Using MACE-MPA-0+D3(BJ) in MACE, the transverse speed of sound is calculated for one candidate after another, in order to find which of 11 crystals of space group I-4 reaches 3.21 km/s within 0.05 km/s. Earlier calculations give the following values of volume per atom for the candidates.

```
candidate   volume per atom (Å³)
MgCdGe2P4                   21.9
Al4AsP3O16                  15.6
Hg2GeSnP4                   23.6
NaAl2AgSe4                  24.9
Cd2SiGeN4                   12.5
CsLaAu4O8                   15.2
GaCu2BS4                    16.0
SiGeSn2O8                   10.2
Be2SiGeAs4                  19.1
HfGe2SnO8                   10.5
SiGeO4                      15.4
```

Among crystals of space group I-4, the transverse speed of sound has in earlier results mostly fallen as the volume per atom rises, and the search is guided accordingly. The first crystal calculated is Al4AsP3O16, with a result of 2.94 km/s. As the value falls short of the target, the next candidate should have a smaller volume per atom. This is Cd2SiGeN4, at 12.5 Å³, which gives 3.18 km/s. This lies within the tolerance, and the crystal is accordingly the one sought.